Which biaxial strain in the (0001) plane gives Y2O3 (P-3m1) the wanted band gap

The question is at which biaxial strain in the (0001) plane the band gap of Y2O3 (P-3m1) reaches 4.561 eV, within 0.006 eV. I answered it with rSCAN calculations in GPAW 26.7.0. The structures used here were relaxed beforehand with PBE. Settings other than -0.5, 0, +0.5 and +1 % cannot be run.

I started at 0 %, which gives 4.634 eV. This is above the target, and the direction is not yet known. A second run at +0.5 % gives 4.596 eV. Drawing a straight line through the last two results puts the target near +0.96 %. I ran the nearest setting, +1 %, and got 4.560 eV. This lies within the tolerance of the target, which ends the search.